Which of 12 hafnium-doped crystals has a change in volume per atom of -2.218 %, within 0.200 %? Candidates are calculated one after another with r2SCAN in the unnamed code.

Earlier calculations give the following values of distance to the site's neighbours for the candidates.

| candidate | crystal structure | defect | mean distance to neighbours (Å) |
|---|---|---|---|
| Ga2O3 | C2/m | Hf-doped, cell of 30 atoms | 2.09 |
| Ti4Mo4C5 | Cm | Hf-doped, cell of 26 atoms | 2.25 |
| YGe3 | Cmcm | Hf-doped, cell of 32 atoms | 2.95 |
| LiLaTi2O6 | Pmm2 | Hf-doped, cell of 40 atoms | 2.05 |
| Nb3Si | Pm-3n | Hf-doped, cell of 32 atoms | 2.99 |
| Ba3V2O8 | R-3m | Hf-doped, cell of 26 atoms | 1.94 |
| Ta3Nb2VC3 | P3m1 | Hf-doped, cell of 36 atoms | 2.24 |
| Ac3In | P6_3/mmc | Hf-doped, cell of 24 atoms | 3.66 |
| Ti3Au | Pm-3n | Hf-doped, cell of 32 atoms | 2.99 |
| W | bcc | Hf-doped, cell of 32 atoms | 2.79 |
| Ir | fcc | Hf-doped, cell of 27 atoms | 2.73 |
| W2B | I4/mcm | Hf-doped, cell of 24 atoms | 2.80 |

For hafnium-doped crystals, earlier calculations indicate that the change in volume per atom is mostly smaller where the distance to the site's neighbours is larger. Candidates are selected with this in mind.

1. For Hf-doped Ti3Au, the first candidate, the change in volume per atom comes out as 1.000 %.
2. Since the value is too high, Hf-doped Ac3In is calculated next for its larger distance to the site's neighbours of 3.66 Å. The result is -2.341 %.

The search among the crystals ends here, since this one fulfils the condition.